We search for the thickness of a film with (11-20) faces that brings the mean nearest-neighbour distance of Si3C (R3m) to 1.9857 Å. The tolerance is 0.0010 Å. All runs use PBEsol in GPAW. The runs are limited to 5, 6.7, 8.3 and 10 Å.

At 10 Å, the first run yields 2.0029 Å. The first run sat at the edge of the available settings. Its value came out too high. All remaining candidates lie on one side, and 8.3 Å is next. It yields 1.9988 Å. The last step went the right way but not far enough. The next run goes further, to 5 Å. It gives 1.9817 Å. Since the target falls between the results at 5 Å and 8.3 Å, 6.7 Å comes next. There the value is 1.9858 Å. This is close enough to the target of 1.9857 Å. The search is complete.